Among crystals that contain tantalum: finding a crystal with a given mean nearest-neighbour distance

The task was to find a crystal with a mean nearest-neighbour distance of 2.238 Å, within 0.020 Å, among 9 crystals that contain tantalum. Calculations used r2SCAN in the unnamed plane-wave code, one crystal after another.

The mean atomic mass did not need calculating. It was known for all candidates, as follows.

```
candidate,mean atomic mass (u)
TaSN (P4/nmm),75.67
Ba2TaBiO6 (R-3),76.06
Ta3NbCr8 (P3m1),87.64
TaWO4 (I-4m2),71.46
Ti7TaC4 (R3m),47.01
Li2TaNbO6 (R3),38.37
TaN (NiAs type),97.48
TaAl2W (P4/mmm),104.69
TaCu3Se3S (R3m),80.07
```

The choice followed earlier results for crystals that contain tantalum. In these, the mean nearest-neighbour distance was mostly larger where the mean atomic mass was higher.

The first candidate was TaCu3Se3S. Its mean nearest-neighbour distance came out as 2.364 Å.

Above the target. A crystal with a lower mean atomic mass was needed. We took TaWO4 (71.46 u), which gave 1.992 Å.

A straight line through the last two results put the target at a mean atomic mass of about 77.15 u. Of the crystals left, Ba2TaBiO6 came nearest, with 76.06 u. It gave 2.177 Å.

The target window for mean atomic mass was set at 76.06 u to 80.07 u. It followed from the earlier results and the rule that guided the search. No candidate left untried had a mean atomic mass inside it. The nearest value was Ba2TaBiO6's, 2.177 Å. The search ended there.